Selection among crystals that contain nitrogen by density

Which of 15 crystals that contain nitrogen has a density of 15.009 g/cm³ within 0.200 g/cm³? Candidates are calculated one at a time with r2SCAN in GPAW.

For guidance, the already known mean atomic mass of the candidates is tabulated below.

| candidate | mean atomic mass (u) |
|---|---|
| Ti2CN (Cmmm) | 30.44 |
| Mo2N (rutile) | 68.64 |
| YN (P6_3/mmc) | 51.46 |
| MgCN2 (P6_3/mmc) | 16.08 |
| NbNF (Pmn2_1) | 41.97 |
| YGaN2 (P-4m2) | 46.66 |
| HfTiCN (P4/mmm) | 63.09 |
| Sc4InN5 (Immm) | 36.47 |
| AlInAsN (P3m1) | 57.68 |
| Ba2BeN2 (I4/mmm) | 62.34 |
| HfTiN2 (C2/m) | 63.59 |
| TaN (I4_1md) | 97.48 |
| InBN2 (P3m1) | 38.41 |
| HfMo2N3 (P6_3/mmc) | 68.74 |
| GaAlN2 (R3m) | 31.18 |

Guide for crystals that contain nitrogen: a higher mean atomic mass mostly means a higher density, according to earlier results.

HfTiCN is calculated first. Its density is 9.415 g/cm³. The last value is too low. Moving to a higher mean atomic mass, the next candidate is HfMo2N3, with 68.74 u. It gives 10.786 g/cm³. To raise the value, a crystal with a higher mean atomic mass is taken: TaN, at 97.48 u. Its result is 14.998 g/cm³. This crystal is the one sought. The search is complete.